At which biaxial strain in the (110) plane does the static permittivity of ZrO2 (P4_2/nmc) reach 44.7, within 6.0? Calculations with PBE in VASP are used to answer this question. Within this study, a crystal can be computed at -3, -1.5, 0 and +1.5 % only.

An initial run is made at −1.5 %, and it gives 60.1. Because the value is above the target and its trend is not yet known, the next run is placed at +1.5 %. It gives 185.6. That moved away from the target. The search therefore turns to the opposite side, at −3 %, which yields 45.6. The result falls within the tolerance, which concludes the search.